The aim is to find the biaxial strain in the (001) plane that brings the strain normal to the plane of MnFeNi3Pd3 (P-4m2) to 1.185 % within 0.200 %, using PBEsol calculations performed in VASP. The available runs are restricted to the settings -2, -1, +1 and +2 %.

A first calculation at -2 % gives 2.258 %. As the current value is too high and a crystal that is stretched in a plane usually gets thinner across it, the search moves to -1 %. The result there is 1.135 %. This lies within the tolerance, and the search is complete after two runs.